This section searches for the pressure that gives CuH4C5SN3 (P2_1) a minimum direct gap of 1.19 eV, within 0.01 eV, using PBE+D3 in Quantum ESPRESSO. The geometries used here come from an earlier relaxation with r2SCAN+D3(BJ). In this workflow the setting can take the values 0, 2, 4 and 6 GPa and nothing in between.

A first run at 4 GPa yields 1.16 eV. That falls short of the target. To learn which way to move, we run a second calculation at 2 GPa and obtain 1.20 eV. The result is within the tolerance, which ends the search. Exactly 1.19 eV would correspond to about 2.50 GPa, interpolated between the runs.